Among 9 crystals of space group Pm-3m, one with a longitudinal speed of sound of 2.756 km/s (tolerance 0.200 km/s) is sought. Candidates are calculated one by one using PBEsol in VASP.

For each candidate, the volume per atom from earlier calculations is as follows.

| candidate | volume per atom (Å³) |
|---|---|
| Li3BrO | 12.210 |
| Ba4Se3S | 34.312 |
| Sr3NiO4 | 15.252 |
| Rb4ICl3 | 39.205 |
| TiAl3N4 | 8.653 |
| Sc4SN3 | 12.675 |
| K4Br3Cl | 34.129 |
| La4AsN3 | 21.025 |
| Na8SO3 | 16.256 |

Among crystals of space group Pm-3m, a larger volume per atom has mostly gone with a lower longitudinal speed of sound in earlier results, and the search uses this to choose the next candidate.

1. The first candidate is Li3BrO. Its longitudinal speed of sound comes out as 5.768 km/s.
2. The result is too high. La4AsN3, with a larger volume per atom (21.025 Å³), follows and gives 5.206 km/s.
3. Too high. Moving to a larger volume per atom, K4Br3Cl (34.129 Å³) is calculated and yields 3.239 km/s.
4. Fitting a straight line to the last two results gives a volume per atom near 37.347 Å³. Rb4ICl3, with 39.205 Å³, is closest among those left and returns 2.796 km/s.

This is the crystal that was looked for, and the search ends.